This entry records a search among 11 crystals that contain hafnium for one with a formation energy of -2.703 eV/atom, to within 0.100 eV/atom. Candidates are calculated one after another using SevenNet-0 in SevenNet 0.13.0. The mean nearest-neighbour distance of each candidate is known from earlier calculations and is listed below.

```
candidate	structure	mean nearest-neighbour distance (Å)
Ba2ZrHfO6	P4/mmm	2.28
Hf2TiNbO8	C2/m	2.04
Sr3Hf2PbO9	P-3m1	2.24
HfSnSe4	R-3m	2.81
HfSnSe4	P-4m2	2.74
SrHfTi2O6	P4/mmm	2.08
HfO2	C2/m	2.00
Zr2HfGeO8	P-42m	1.97
HfWN2	P-6	2.13
HfTaVC2	R3m	2.16
HfSiO4	Fmmm	1.73
```

In earlier work on crystals that contain hafnium, crystals with a larger mean nearest-neighbour distance have mostly shown a higher formation energy. The next candidate is chosen with this in mind.

1. For HfWN2, the first candidate, the calculation gave -0.788 eV/atom.
2. As the value is too high, the search moved to a smaller mean nearest-neighbour distance, choosing HfSiO4 (1.73 Å). The calculation gave -3.048 eV/atom.
3. The result falls short of the target. The next candidate is therefore Zr2HfGeO8, whose mean nearest-neighbour distance is larger at 1.97 Å. Its result was -2.993 eV/atom.
4. Too low. Following the rule of thumb, Hf2TiNbO8 was chosen next for its larger mean nearest-neighbour distance of 2.04 Å, and it gave -3.136 eV/atom.
5. The rule of thumb did not hold for Hf2TiNbO8, whose result lies further from the target. The mean nearest-neighbour distance alone is not decisive, so the search proceeds. As the value is too low, the search moved to a larger mean nearest-neighbour distance, choosing SrHfTi2O6 (2.08 Å). The calculation gave -2.766 eV/atom.

This identifies the crystal in question, and no further candidates were examined.